## Finding the biaxial strain in the (0001) plane that gives AlBN2 (R3m) a chosen phonon-limited electron mobility at 300 K normal to the strained plane

The phonon-limited electron mobility at 300 K normal to the strained plane of AlBN2 (R3m) is to be brought to 246 cm²/(V s), within 9 cm²/(V s), by choosing the biaxial strain in the (0001) plane. PBEsol calculations in Quantum ESPRESSO 7.5 are used. The mobility also draws on other calculations: HSE06 bands from VASP, and GGA electron–phonon couplings from Quantum ESPRESSO. Calculations are available only at -1.5, 0, +1.5 and +3 %.

At 0 %, the first result is 312 cm²/(V s).

This lies above the target. To find the direction, a run at −1.5 % follows. It yields 347 cm²/(V s).

A straight line through the last two runs reaches the target at about +2.8 %. The nearest available setting is +3 %. It gives 175 cm²/(V s).

By a linear estimate, the target lies at about +1.1 %. The run is made at +1.5 %, the nearest possible setting. It yields 247 cm²/(V s).

This is within the tolerance, and the search ended.

Each run described above is listed below. The rows follow the order of the runs.

```
strain (%)  phonon-limited electron mobility at 300 K normal to the strained plane (cm²/(V s))
0                                                                                          312
−1.5                                                                                       347
3                                                                                          175
1.5                                                                                        247
```